# Locating a target mean nearest-neighbour distance for GaAgO2 (R-3m) by varying the biaxial strain in the (0001) plane

We seek the biaxial strain in the (0001) plane at which GaAgO2 (R-3m) attains a mean nearest-neighbour distance of 2.034 Å, within 0.001 Å, using PBEsol calculations in VASP 6.6.1. Calculations are, however, available only at 0, +0.75, +1.5 and +2.25 %, so the answer must be drawn from these settings alone.

Starting at 0 %, one obtains 2.018 Å. Because stretching a crystal usually moves its atoms apart, a value that is too low indicates which side of the range to explore. The next run, at +1.5 %, yields 2.028 Å. On a linear estimate, the target should be met at approximately +2.40 %. The closest setting on offer is +2.25 %, and there the result is 2.034 Å. As this is within the tolerance of the target, the search is complete, having required three runs in all.